## Finding a crystal with a chosen volume per atom among crystals of space group P-4m2

The target is a volume per atom of 10.458 Å³, within 0.900 Å³. The candidates are 10 crystals of space group P-4m2. One candidate at a time is calculated with MACE-MPA-0 in MACE.

The candidates and their known mean atomic masses are listed below.

| candidate | mean atomic mass (u) |
|---|---|
| NiPd2IrGe2 | 101.50 |
| MgPbS2 | 73.91 |
| Nb2Co3Ru3 | 83.23 |
| Mg3MnTe4 | 79.78 |
| BaSrBi3Sb3 | 152.15 |
| Ti2MnAl2FeNi2 | 47.23 |
| Mg2ZnCdO4 | 36.30 |
| ScNbO4 | 33.64 |
| HgPbTe2 | 165.75 |
| MgZn2CdTe4 | 97.23 |

Among crystals of space group P-4m2, a higher mean atomic mass mostly goes with a larger volume per atom. This rule comes from earlier results. It is used to pick the next candidate. The search starts with NiPd2IrGe2. The result is 14.961 Å³. The value is too high. The search moves to a lower mean atomic mass. For Nb2Co3Ru3, with 83.23 u, the result is 13.662 Å³. The last two results, joined by a straight line, suggest a mean atomic mass of about 38.17 u. Among those left, Mg2ZnCdO4 (36.30 u) is closest, and it gives 13.292 Å³. This is above the target. The next candidate should have a lower mean atomic mass. The choice is ScNbO4 (33.64 u), which gives 10.882 Å³. With this result the search is complete after four runs. This crystal is the answer.